Which of 10 single layers has an electron affinity of 2.06 eV, within 0.09 eV? Candidates are calculated one at a time with r2SCAN+D4 in the unnamed plane-wave code.

Earlier calculations provide the mean nearest-neighbour distance for every candidate. The following table collects these values.

```
candidate  mean nearest-neighbour distance (Å)
Bi5SbTe9                                 3.072
BN                                       1.443
Sb2Te3                                   3.027
AlCl3                                    2.324
GaN                                      1.835
AlN                                      1.791
MgCdI4                                   2.949
InS                                      2.525
Cu2SO4                                   1.586
GaSe                                     2.444
```

Earlier results for single layers show that those with a larger mean nearest-neighbour distance mostly have a larger electron affinity. This guides the choice among the candidates.

Candidate 1 is MgCdI4. Its electron affinity is 3.84 eV.

This result is too high, so the next candidate should have a smaller mean nearest-neighbour distance. It is GaN, with a mean nearest-neighbour distance of 1.835 Å, and gives 2.76 eV.

Since the value is too high, BN is taken next for its smaller mean nearest-neighbour distance of 1.443 Å. The result is 0.81 eV.

A linear estimate gives a mean nearest-neighbour distance of about 1.694 Å. Among the remaining candidates, AlN comes closest at 1.791 Å. It gives 2.08 eV.

This crystal is the one that was sought. Its value matches the target of 2.06 eV within the tolerance.